Which of 9 films with (100) faces has an electron affinity of 2.109 eV, within 0.070 eV? Candidates are calculated one by one, using HSE06@PBE in GPAW 26.7.0. Before these calculations, all structures had been relaxed using r2SCAN. Values of band gap from earlier calculations are available for all candidates and are given here.

| candidate | crystal structure | film | band gap (eV) |
|---|---|---|---|
| Si3Ge(100) | Pmn2_1 | 3.9 Å, H-capped | 3.67 |
| AlGa2P3(100) | C2 | 17.3 Å | 1.84 |
| ZnCd2SeS2(100) | I-4m2 | 8.1 Å | 2.39 |
| SiO2(100) | I4_1/amd | 7.0 Å | 6.42 |
| Zn3TeSeS(100) | Imm2 | 4.0 Å | 2.82 |
| MgZn2Te3(100) | Imm2 | 10.9 Å | 2.70 |
| Zn2CdO3(100) | Cmc2_1 | 10.1 Å | 2.36 |
| Zn2CdSeS2(100) | I-4m2 | 4.0 Å | 3.24 |
| ZnSiN2(100) | Pna2_1 | 7.9 Å | 3.44 |

Past results for films with (100) faces suggest that a larger band gap mostly means a smaller electron affinity, and this is used to guide the search.

1. The first candidate is ZnCd2SeS2(100), with an electron affinity of 3.956 eV.
2. Since the value is too high, the search moves to a larger band gap and takes Si3Ge(100) (3.67 eV), which yields 2.330 eV.
3. Being too high, this points towards a larger band gap. The candidate SiO2(100), with a band gap of 6.42 eV, gives 2.090 eV.

That matches the target of 2.109 eV, so this is the crystal being looked for.